Question: which of 13 crystals of space group P-6m2 has a Fermi velocity of 4.902 ×10⁵ m/s, within 0.200 ×10⁵ m/s? The Fermi velocity is calculated with LDA in FLEUR MaX-R8.1, one candidate at a time. Lattice parameters and atomic positions come from an earlier relaxation with PBEsol. For all candidates the mean atomic mass is available in advance, as listed below.

```
candidate,mean atomic mass (u)
LaGaIn,108
Co3Rh,70
Au2PdSn,155
Ti2SiGe,49
Mn2SeS,55
ZrTiGe2,71
Fe2SeS,56
HfTiGe2,93
Ag3Pd,108
Co2GeP,55
Co2BiP,89
NbVC2,42
Co2SbP,68
```

Trend for crystals of space group P-6m2 from earlier results: higher mean atomic mass, mostly higher Fermi velocity. The search follows this trend.

Ti2SiGe is taken first. Result: 2.970 ×10⁵ m/s. This is too low, so a crystal with a higher mean atomic mass is next: Co2BiP, with a mean atomic mass of 89 u. It gives 4.518 ×10⁵ m/s. From the last two results, a linear estimate places the target at a mean atomic mass of about 99 u. The candidate nearest to this is HfTiGe2, with a mean atomic mass of 93 u. It gives 3.894 ×10⁵ m/s. With HfTiGe2 the result moved away from the target. The dependence on mean atomic mass is only approximate, and further candidates are tried. Since the result falls short of the target, the search turns to LaGaIn, whose mean atomic mass is higher, at 108 u. Its result is 4.801 ×10⁵ m/s. This crystal satisfies the tolerance for the target value 4.902 ×10⁵ m/s, which ends the search after four runs.